This search looked for the biaxial strain in the (010) plane at which MnZnS2 (Cm) had a mean nearest-neighbour distance of 2.2904 Å, within 0.0020 Å. All runs used PBEsol in VASP 6.6.1. Calculations were possible only at -2, -1, 0, +1 and +2 %, so the search was restricted to these settings.

The search began with a run at -1 % and a result of 2.2961 Å. So far the value had been too high. It is established that stretching a crystal usually moves its atoms apart, so -2 % was chosen for the next run, and it gave 2.2872 Å. The target of 2.2904 Å lay between the results for -2 % and -1 %, but neither came within the tolerance. The closest was -2 %, with 2.2872 Å. A straight line between the two results reached the target at about -1.6 %.